**Search over pressure for a target lattice parameter c in ZnAlGaS4 (I-4)**

Calculations with r2SCAN in VASP 6.6.1 serve to locate the pressure at which ZnAlGaS4 (I-4) reaches a lattice parameter c of 10.3302 Å, within 0.0050 Å. Only the settings 0, 0.5, 1 and 2 GPa were available for the runs.

The first run, at 0.5 GPa, gives 10.3587 Å. So far the result is too high, and because pressure usually shortens the lattice parameters, the search moves to 2 GPa. There the calculation gives 10.2833 Å.

According to a straight line through the two latest runs, the target should be met near 1.07 GPa. The nearest setting, 1 GPa, gives 10.3292 Å. With this value inside the tolerance, the search stops after three runs.